Below, the pressure is varied for ScZn2Se3F (P-6m2) until its density lies within 0.02 g/cm³ of 5.97 g/cm³. The calculations were done in GPAW with r2SCAN. Calculations are available only at the following settings: 0, 2, 4 and 8 GPa.

Starting at 0 GPa, we obtain 5.83 g/cm³.
The value so far is too low. Since pressure raises the density, the next run moves to 2 GPa, which gives 5.96 g/cm³.
Since this is within the tolerance, the search is complete.